Searching among films that contain zirconium for a crystal with a chosen ionisation energy

Calculations at the PBE level in GPAW 26.7.0 are used here to find, one by one, which of 13 films that contain zirconium has an ionisation energy of 7.36 eV, within 0.09 eV. From earlier calculations, mean nearest-neighbour distance is already known for each candidate:

| candidate | crystal structure | film | mean nearest-neighbour distance (Å) |
|---|---|---|---|
| ZrHfSe4(010) | P2_1/m | 4.0 Å | 2.54 |
| BaZrS3(100) | Pnma | 10.8 Å | 2.61 |
| Sr2ZrHfO6(001) | P2_1/c | 5.9 Å | 2.09 |
| Zr2Ti2SeO7(100) | – | 8 Å, Se at the surface | 1.97 |
| ZrGeO4(001) | – | 11 Å, O at the surface | 1.86 |
| ZrTiO4(100) | – | 8 Å, O at the surface | 1.92 |
| ZrHfO4(010) | P2_1/m | 7.2 Å | 2.02 |
| ZrSiO4(001) | I4_1/a | 5.3 Å | 1.75 |
| ZrGeSeO3(001) | – | 11 Å, Se at the surface | 1.96 |
| Zr3Sn2O10(100) | – | 9 Å, Sn at the surface | 2.08 |
| Zr2Ti2SO7(100) | – | 8 Å, S at the surface | 1.96 |
| ZrTiS4(010) | P2_1/m | 5.6 Å | 2.35 |
| ZrO2(100) | Pca2_1 | 8.0 Å | 2.01 |

For films that contain zirconium, earlier results indicate that ionisation energy mostly falls where mean nearest-neighbour distance is larger. The search uses this to pick candidates.

The search begins with ZrHfO4(010), which gives 5.97 eV. Since the result is too low, ZrSiO4(001) is chosen next for its smaller mean nearest-neighbour distance of 1.75 Å, and it gives 7.33 eV. Here the result is within the tolerance around the target 7.36 eV, so this is the crystal sought.